Screening crystals of space group P3m1 for a wanted value of band gap

I want to find, among 9 crystals of space group P3m1, one with a band gap of 1.7 eV within 0.1 eV. Each candidate is calculated separately with HSE06+D3(BJ) in the unnamed code. The geometries come from a prior relaxation with PBE. The mean atomic mass of each candidate is already known and listed below.

```
candidate  mean atomic mass (u)
Hf2Si3C5                   50.1
GaIn2As2N                  77.2
Nb3VC2                     58.9
Si4GeC5                    24.5
In2SbP                     95.6
GaIn2As2P                  80.0
Si4SnC5                    29.1
Al3As2P                    43.6
Ti2Si3C5                   24.0
```

I choose using a trend from earlier results for crystals of space group P3m1: where the mean atomic mass is higher, the band gap is mostly smaller. The first candidate is Si4SnC5. Its band gap is 1.4 eV. Since that falls short, I pick Ti2Si3C5, with the lower mean atomic mass of 24.0 u. Its result is 1.7 eV. With this I have found the crystal for the target of 1.7 eV after two runs.